For ZrHfO4 (Pc), the biaxial strain in the (001) plane is sought at which a strain normal to the plane of -1.2 % is obtained, with a tolerance of 0.3 %. All runs were carried out with PET-OMat-S+D3(BJ) in UPET. Only the settings -3, -1.5, +1.5 and +3 % could be sampled in the runs.

The first calculation, at -3 %, gives 3.5 %. Because a crystal that is stretched in a plane usually gets thinner across it, and the current value is too high, the search was moved to -1.5 %. There, 2.0 % was obtained. A straight line through the last two results reaches the target at about +1.7 %. The nearest available setting, +1.5 %, gives -1.3 %. This result meets the target within the tolerance. The search was accordingly concluded, three runs having been made in all.

In the following table, every run described above is reported in the order of execution.

```
strain (%)  normal strain (%)
-3                        3.5
-1.5                      2.0
1.5                      -1.3
```